## Finding the strain along [110] under uniaxial stress that gives AlP (zinc blende) a specified uniaxial stress

The task is to find the strain along [110] under uniaxial stress at which the uniaxial stress of AlP (zinc blende) reaches 1.65 GPa, within 0.20 GPa. This is answered by calculations with PET-OMAD-S in UPET. Calculations can be carried out only at the following settings: -1.6, -0.8, +0.8 and +1.6 %.

Starting at -0.8 %, the calculation gives -0.98 GPa. The result so far is too low, and since more stretching needs more tensile stress, the setting +0.8 % is the appropriate next step. It gives 0.86 GPa. A straight line through the last two runs reaches the target at about +1.49 %. The nearest available setting is +1.6 %, which gives 1.75 GPa. This lies within the tolerance of the target value, and no further runs are needed.